The aim is to find the strain along [11-20] under uniaxial stress that brings the transverse strain of BN (R3m) to 0.35 % within 0.03 %, using GFN1-xTB calculations performed in tblite 0.8.0. The available runs are restricted to the settings -2, -1, +1 and +2 %.

The search starts at −1 %, where the result is 0.20 %. As the current value is too low and a crystal that is stretched in one direction usually shrinks across it, the search moves to −2 %. The result there is 0.37 %. This meets the target within the tolerance, and the search is concluded. An interpolation between the runs gives about −1.88 % for exactly 0.35 %.